# Screening of crystals that contain molybdenum for a set volume per atom

Here, 16 crystals that contain molybdenum are candidates, and the task is to find one whose volume per atom is 11.12 Å³, within 0.30 Å³. Volume per atom is calculated for each in turn with optB88-vdW in VASP.

The mean atomic mass of each candidate is already known and is listed below.

| candidate | structure | mean atomic mass (u) |
|---|---|---|
| WMoN2 | P3m1 | 77 |
| NbMo | CsCl type | 94 |
| VAlMo | I4mm | 58 |
| VMoN2 | P312 | 44 |
| TiMo | CsCl type | 72 |
| HfMoN2 | P312 | 76 |
| TiMoN2 | P312 | 43 |
| MoB2 | P6/mmm | 39 |
| MoGe | P2_13 | 84 |
| Ta3Mo5 | Im-3m | 128 |
| NbMoB4 | Immm | 39 |
| TaMoN2 | P6_3/mmc | 76 |
| NbMo3 | Cmmm | 95 |
| ZrMoN2 | P312 | 54 |
| Mo2SeS3 | P3m1 | 61 |
| TaMo | Cmmm | 138 |

In earlier results for crystals that contain molybdenum, crystals with a higher mean atomic mass mostly show a larger volume per atom, and the candidates are chosen accordingly. For the first candidate, MoGe, the result is 15.79 Å³. VMoN2 follows, as its mean atomic mass of 44 u is lower and the last result was too high. The result is 9.43 Å³. Drawing a straight line through the last two results points to a mean atomic mass of about 55 u. ZrMoN2, with 54 u, is nearest among those left and gives 11.21 Å³. With the target of 11.12 Å³ met within the tolerance, this crystal is the one that was looked for.